Which of 13 crystals that contain bromine has a mean nearest-neighbour distance of 3.1565 Å, within 0.0300 Å? To find out, the mean nearest-neighbour distance was calculated for one candidate after another with PET-MAD-S 1.6 in UPET 0.3.1. The mean atomic mass was already available for all the candidates and is listed below.

```
candidate             structure  mean atomic mass (u)
BaSrBr2F2                  R-3m                 70.46
Li4BrCl3                  Pm-3m                 26.75
Na2BrF                     Pmmn                 36.22
InBr                  CsCl type                 97.36
Cs6Br4O                    R-3c                103.01
Cs2BaSnBr2Cl4            I4/mmm                 82.35
InBr                       Cmcm                 97.36
NaHgBr3        cubic perovskite                 92.66
NaSnHBr2                 P4/mmm                 60.50
Cd3Br3ClF2                 Fmm2                 72.27
SrSbBr                     Fdd2                 96.43
SrHgBr3                     R3c                105.58
Pb2SbBr                  P4/mmm                154.02
```

Among crystals that contain bromine, previous results show that the mean nearest-neighbour distance is mostly larger where the mean atomic mass is higher, so the choice was guided by the mean atomic mass.

I began with SrHgBr3, which gives 3.0263 Å. The result falls short of the target, so Pb2SbBr was chosen for its higher mean atomic mass (154.02 u). It gives 3.1557 Å. This lies close enough to the target of 3.1565 Å, so the search ended with this crystal after two runs.